## Niobium-doped crystals screened for maximum gap near the Fermi level

The question is which of 14 niobium-doped crystals has a maximum gap near the Fermi level of 4.3 eV, within 0.1 eV. I calculated the maximum gap near the Fermi level for one candidate at a time, with r2SCAN in the unnamed plane-wave code.

From earlier calculations we have the distance to the site's neighbours for each candidate:

| candidate | crystal structure | defect | mean distance to neighbours (Å) |
|---|---|---|---|
| SnSiO4 | Cmmm | Nb-doped, cell of 24 atoms | 2.032 |
| Zr3HfO8 | I-42m | Nb-doped, cell of 48 atoms | 2.004 |
| GeTe | R3m | Nb-doped, cell of 54 atoms | 2.954 |
| ZrTiO4 | C2/m | Nb-doped, cell of 36 atoms | 1.966 |
| SrTa2O6 | P4/mmm | Nb-doped, cell of 36 atoms | 1.989 |
| Cs2SnI5Br | I4mm | Nb-doped, cell of 36 atoms | 2.779 |
| Si3GeO8 | Cmmm | Nb-doped, cell of 48 atoms | 1.986 |
| ZnTe | zinc blende | Nb-doped, cell of 32 atoms | 2.772 |
| CdSnO3 | R32 | Nb-doped, cell of 40 atoms | 2.017 |
| GeO2 | P4_12_12 | Nb-doped, cell of 24 atoms | 1.868 |
| LaTa2AgO7 | I-4m2 | Nb-doped, cell of 44 atoms | 2.010 |
| LiTaO3 | R3c | Nb-doped, cell of 40 atoms | 2.189 |
| Cu2WP2Cl2 | – | Nb-doped, sheet, cell of 28 atoms | 2.341 |
| Ti4Co4SbAs3 | P-43m | Nb-doped, cell of 24 atoms | 2.458 |

Earlier results tell us something about niobium-doped crystals. When the distance to the site's neighbours is larger, the maximum gap near the Fermi level is mostly smaller. I relied on that.

1. I started with Nb-doped LaTa2AgO7, which gives 1.7 eV.
2. The value is too low. Next came Nb-doped GeO2, with a smaller distance to the site's neighbours of 1.868 Å. That gives 4.3 eV.

That settles it, after two runs in total.